We vary the biaxial strain in the (001) plane for Ba2YInSe5 (Cmc2_1). The goal is a minimum direct gap of 1.50 eV, within 0.03 eV. The calculations use r2SCAN in VASP. The calculations can be done only at 0, +1.5, +3 and +4.5 %.

A first run at 0 % gives 1.62 eV. The first run used the setting at one end of the range, and its result was too high. Only settings on one side of it are left. The next run uses +1.5 %. It gives 1.55 eV. Draw a straight line through the last two results. It meets the target near +2.6 %. The closest setting we can use is +3 %, which gives 1.41 eV. Here the target of 1.50 eV lies between two neighbouring settings, +1.5 % and +3 %. Neither of their results is within the tolerance. Of the two, +1.5 % comes closest, at 1.55 eV. Interpolating linearly, the target would be met at about +2.0 %.